This search concerns MoP (WC type). We want the biaxial strain in the (0001) plane at which its density is 7.57 g/cm³, within 0.02 g/cm³. All runs use LDA in CP2K 2026.2. Only the settings -2.25, -1.5, -0.75 and 0 % can be used for the runs.

At 0 %, the first run gives 7.54 g/cm³. The current value is too low. Because stretching a crystal usually lowers its density, the next setting is -0.75 %. This run gives 7.62 g/cm³. The closest result is 7.54 g/cm³, from 0 %. It is still outside the tolerance. The target 7.57 g/cm³ lies between the results for the neighbours -0.75 % and 0 %. A straight line between these results crosses the target at about -0.28 %.